Using VASP with r2SCANh, we determined which pressure brings the band gap of SrTiO3 (P4mm) to 3.28 eV, allowing a deviation of 0.01 eV. The atomic positions and cell parameters used were those obtained from a previous PBEsol relaxation. Runs are available at 0, 5, 10, 15 and 20 GPa and at no other settings.

A calculation at 0 GPa gives a value of 3.08 eV. An undershoot at the very first run, which used the outermost setting, leaves a single direction open. Moving one step in that direction, to 10 GPa, gives 3.19 eV.

The last two values, joined by a straight line, point to about 18.2 GPa. Since 20 GPa is the closest available setting, it was used next and gives 3.28 eV. This meets the target within the tolerance, and the search is therefore complete.